Searching crystals that contain zinc for a target formation energy

Which of 9 crystals that contain zinc had a formation energy of -0.426 eV/atom, within 0.030 eV/atom? To find out, we calculated the formation energy of one candidate at a time, using PBE in GPAW.

The following table shows the mean nearest-neighbour distance for each candidate, taken from earlier calculations.

| candidate | structure | mean nearest-neighbour distance (Å) |
|---|---|---|
| Zn2Hg2TeSeS2 | Pm | 2.467 |
| ZnCd2SeS2 | P3m1 | 2.506 |
| ZnSnO2 | P3m1 | 2.082 |
| Zn4SeS3 | P3m1 | 2.368 |
| ZnPtAs2 | R3m | 2.429 |
| ZnCdHgTe3 | Cm | 2.737 |
| Zn6Te3SeS2 | P31m | 2.460 |
| ZnCdTe2 | P3m1 | 2.723 |
| Ca2ZnCdO4 | P4/mmm | 2.347 |

Among crystals that contain zinc, a larger mean nearest-neighbour distance had mostly gone together with a higher formation energy in earlier results. This pattern helped us decide which candidate to try.

The first candidate was ZnSnO2, and its formation energy came out as -1.121 eV/atom. We were below the target. Following the rule of thumb, we tried Ca2ZnCdO4, whose mean nearest-neighbour distance of 2.347 Å is larger. The result was -1.981 eV/atom. Here the rule of thumb failed: the result for Ca2ZnCdO4 was further from the target than before. Other things besides the mean nearest-neighbour distance played a part, so we went on. We were below the target. Following the rule of thumb, we tried ZnCdHgTe3, whose mean nearest-neighbour distance of 2.737 Å is larger. The result was -0.370 eV/atom. The last two results defined a straight line, which met the target at a mean nearest-neighbour distance of about 2.723 Å. We chose ZnCdTe2 (2.723 Å) as the closest match and obtained -0.443 eV/atom. This crystal met the target of -0.426 eV/atom within the tolerance, so we stopped.